Among 10 crystals of space group I4/mmm, we look for one with a density of 4.52 g/cm³, within 0.10 g/cm³. The density is calculated for one candidate at a time with vdW-DF-C09 in SIESTA 5.4.2. The following table shows the mean atomic mass of each candidate, a property available before the search begins.

| candidate | mean atomic mass (u) |
|---|---|
| NbAs2 | 80.9 |
| ZnGe4S5 | 51.6 |
| Mg5Te4S | 66.4 |
| HfAl3 | 64.9 |
| HgGe4S5 | 65.1 |
| CdGe4S5 | 56.3 |
| Sr2ZnN2 | 53.7 |
| PdP2 | 56.1 |
| Ba2CuSb2O6 | 61.6 |
| MoAs2 | 81.9 |

For crystals of space group I4/mmm, earlier results suggest a useful rule: where the mean atomic mass is higher, the density is mostly higher too. This helps decide which candidate to try.

1. Starting with HgGe4S5, we find a density of 5.44 g/cm³.
2. This is too high, so the next candidate should have a lower mean atomic mass: CdGe4S5, with 56.3 u. It gives 4.73 g/cm³.
3. Joining the last two results with a straight line points to a mean atomic mass near 53.7 u. The closest remaining candidate is Sr2ZnN2, at 53.7 u, which yields 4.85 g/cm³.
4. The rule of thumb does not hold for Sr2ZnN2, whose result moved away from the target. Other things besides the mean atomic mass matter, so the search continues. To bring the value down toward the target, we take ZnGe4S5, with a lower mean atomic mass of 51.6 u. Its result is 4.48 g/cm³.

The value now falls within the accepted range around the target, so this is the crystal the search was after.